# Finding the biaxial strain in the (10-10) plane at which Si2SnC3 (P3m1) reaches a target density

This section seeks the biaxial strain in the (10-10) plane that brings the density of Si2SnC3 (P3m1) to 4.542 g/cm³, within 0.010 g/cm³. The calculations are done with MACE-MPA-0 in MACE 0.3.16. Within this work, runs are possible at -1.2, 0, +1.2 and +2.4 % and at no other settings.

At 0 %, the first run yields 4.700 g/cm³.

It is known that stretching a crystal usually lowers its density. With the present value too high, the next run therefore uses +2.4 %, which yields 4.543 g/cm³.

Here the tolerance is met, and the search stops after two runs in total.